Out of 12 crystals of four elements, which one has a mean nearest-neighbour distance of 2.62 Å within 0.03 Å? Candidates are calculated one at a time with rVV10 in the unnamed plane-wave code to answer this. For all candidates the mean atomic mass is known in advance, as shown in the following table.

| candidate | structure | mean atomic mass (u) |
|---|---|---|
| AlGaSbP | R3m | 62.4 |
| SnSb2Te2Se2 | R3m | 110.8 |
| V3WTe4Se4 | P3m1 | 96.9 |
| Si3Ge2PbC2 | P3m1 | 57.6 |
| Sn4Te2SeS | Pm | 105.1 |
| TiTaMo2Se8 | Pmm2 | 87.7 |
| YAl2B3N6 | P-6m2 | 21.6 |
| GaB2As2P | Amm2 | 45.4 |
| Ge2Sn2TeS5 | P2_1 | 67.1 |
| VGe2BiS5 | P3m1 | 62.8 |
| Al5GaAsN5 | P3m1 | 29.1 |
| SiSnPbC | P3m1 | 91.5 |

In earlier results for crystals of four elements, those with a higher mean atomic mass have mostly had a larger mean nearest-neighbour distance as well, and this guides the choice here.

First up is TiTaMo2Se8, with a result of 2.58 Å. As the result lies below the target, the search continues with SiSnPbC, where the mean atomic mass is higher at 91.5 u, and obtains 2.37 Å. For SiSnPbC the value went the wrong way despite the rule of thumb, which shows that the mean atomic mass alone does not decide the outcome. Even so, the search goes on. Being too low, this calls for a candidate with a mean atomic mass that is higher. SnSb2Te2Se2, at 110.8 u, gives 2.98 Å. A linear estimate from the last two results points to a mean atomic mass of roughly 99.4 u. The nearest remaining crystal is V3WTe4Se4 (96.9 u), and its result is 2.62 Å. This crystal fits the requirement, so no further candidates need to be checked.